At what biaxial strain in the (001) plane does MgS (rock salt) reach a volume per atom of 17.249 Å³, to within 0.050 Å³? I run PBEsol calculations in VASP 6.6.1 to answer that. Keep in mind that the setup allows -1, 0, +1 and +2 % and nothing else.

Starting at 0 %, I get a value of 17.358 Å³.

So far the value comes out too high. I choose −1 % next because stretching a crystal usually gives it more volume, and it gives 17.105 Å³. Although 17.249 Å³ falls between the results for the neighbouring settings −1 % and 0 %, neither of them comes within the tolerance, so the search ends without a match. Of the two, 0 % comes closest with 17.358 Å³, and interpolating linearly between them puts the target near −0.4 %.